Using VASP with PBE, we searched for the share of Ni replaced by Pd that brought the mean nearest-neighbour distance of CoNi3Si2Ge2 (Pm) to 2.34 Å, within a tolerance of 0.01 Å. Only the settings 0, 33.3, 66.7 and 100 % were available for the calculations.

We started at 66.7 % and obtained 2.39 Å.

With the value above the target and only one run available, the direction was unknown. A second run at 33.3 % gave 2.34 Å.

The result was accordingly accepted as matching the target of 2.34 Å, and the search was stopped.